The task: find the biaxial strain in the (0001) plane at which BeO (wurtzite) has a minimum direct gap of 7.672 eV, within 0.010 eV. We calculate with PBEsol in Quantum ESPRESSO. Runs are available at -1.5, -1, -0.5 and 0 % and at no other setting, so the answer must be one of these.

The first run, at 0 %, gives 7.524 eV.

Our first choice is the setting at one end of the range, and the result is too low. Only one side is left to search. We continue with −1 %, which gives 7.677 eV.

With this value inside the tolerance, the search is complete after two runs.